## Screening films that contain gallium by electron affinity

Which of 9 films that contain gallium has an electron affinity of 4.43 eV, within 0.04 eV? We calculate the electron affinity with r2SCAN in VASP, one candidate at a time. A prior relaxation with LDA supplies the structures used here. Each candidate already has a calculated band gap. The values are these:

```
candidate	crystal structure	film	band gap (eV)
AlGa2Sb3(11-20)	P3m1	4.3 Å	1.38
GaAs(10-10)	–	10 Å, As at the surface	1.35
Ga3SbAs2(10-10)	–	10 Å, Sb at the surface	0.43
GaTlSe2(100)	I4/mcm	11.7 Å	0.91
GaAl3As4(010)	Cm	6.0 Å	1.21
AlGaO3(11-20)	R3c	9.7 Å	2.99
AlGaSbAs(11-20)	P3m1	8.3 Å	1.30
Y2Ga5In3N10(11-20)	–	8 Å, Y at the surface	1.62
Ga2In2As3P(11-20)	R3m	6.1 Å	0.51
```

Earlier results on films that contain gallium guide the selection. Where the band gap is larger, the electron affinity is mostly smaller.

We start with Y2Ga5In3N10(11-20). Its electron affinity comes out as 2.13 eV. That is too low, so the next candidate has a smaller band gap: Ga2In2As3P(11-20), at 0.51 eV. It gives 4.71 eV. The value is too high. Next comes GaAl3As4(010), with a larger band gap of 1.21 eV, and it gives 4.45 eV. This crystal meets the target of 4.43 eV. The search ends after three runs.